# Finding the share of Pt replaced by Au that gives Pt2WMo (Pmm2) a wanted lattice parameter c

We want the lattice parameter c of Pt2WMo (Pmm2) to be 4.969 Å, within 0.001 Å, and vary the share of Pt replaced by Au to get there. The calculations use MACE-MPA-0 in MACE 0.3.16. The calculations are limited to 0, 6.25, 12.5 and 25 %, and no other settings are possible.

Starting at 12.5 %, the value comes out as 4.955 Å. The result lies below the target. To find the direction, a second point is calculated at 25 %. It gives 4.969 Å. That is close enough to the target 4.969 Å, and the search ends after two runs.